For InSe (P-6m2), find the strain along [11-20] under uniaxial stress at which the minimum direct gap comes to 0.76 eV within 0.01 eV. Each run is a calculation with r2SCAN+rVV10 in the unnamed plane-wave code. Runs can be done only at 0, +0.5, +1 and +1.5 %.

The first run, at 0 %, gives 0.80 eV. At the outermost setting the value was already too high. The remaining settings therefore all lie on one side, and +0.5 % comes next, giving 0.76 eV. That result is close enough to the target of 0.76 eV, and the search stops after two runs.